**The biaxial strain in the (001) plane at which ZnGeN2 (Pna2_1) reaches a target band gap**

The aim is to find the biaxial strain in the (001) plane that gives ZnGeN2 (Pna2_1) a band gap of 1.61 eV, to within 0.04 eV. We run calculations with PBEsol in GPAW to find it. Only the following settings are possible for the runs: 0, +1.5, +3 and +4.5 %.

The first result, at +1.5 %, is 1.70 eV.

This is too high. One run does not show which way to go. So we make a second run at +3 %. It gives 1.51 eV. +1.5 % and +3 % are neighbouring settings. Their results enclose the target of 1.61 eV. Still, both miss the tolerance. The nearer result is for +1.5 %, at 1.70 eV. A straight line between them meets the target at about +2.2 %.